Using PBE in the unnamed plane-wave code, we search for the shear strain ε_xy at which the energy above the undeformed crystal of ZnAu (CsCl type) comes to 1.8 meV/atom, allowing a deviation of 0.2 meV/atom. We can run the calculation only at +0.29, +0.57, +0.86, +1.14, +1.43, +1.71 and +2 %.

The first run, at +0.86 %, gives 0.7 meV/atom.
So far the value is too low. Given that the energy rises as the crystal is deformed further, the search turns to +1.71 %, where the calculation yields 2.7 meV/atom.
The runs at +0.86 % and +1.71 % lie on either side of the target, so +1.43 %, between them, comes next. It returns 1.9 meV/atom.
This meets the target 1.8 meV/atom within the tolerance and ends the search after three runs.